The aim is to find the biaxial strain in the (010) plane at which the volume per atom of CsPbBr3 (Pnma) equals 36.504 Å³ to within 0.030 Å³. I use PBEsol calculations carried out with GPAW 26.7.0. Calculations were feasible at -1.5, -1, -0.5 and 0 % and at no other setting.

At −1 %, the first calculation yields 36.287 Å³. At this point my result was too low. It is known that stretching a crystal usually gives it more volume, so the next setting I chose was −0.5 %, and it yielded 36.496 Å³. This is close enough to 36.504 Å³ to meet the tolerance, and I stopped there.